Using PBE in the unnamed plane-wave code, we search for the thickness of a film with (11-20) faces at which the minimum direct gap of CdHgTeSe (P3m1) equals 1.14 eV within 0.05 eV. Only the settings 4.5, 6.8, 9.1 and 11.4 Å are available for runs.

Run 1 at 11.4 Å gives 0.84 eV.

Since the first run, at an extreme setting, came out too low, settings on only one side are left. Next: 9.1 Å, giving 1.12 eV.

The result meets the target of 1.14 eV within tolerance, and the search is complete.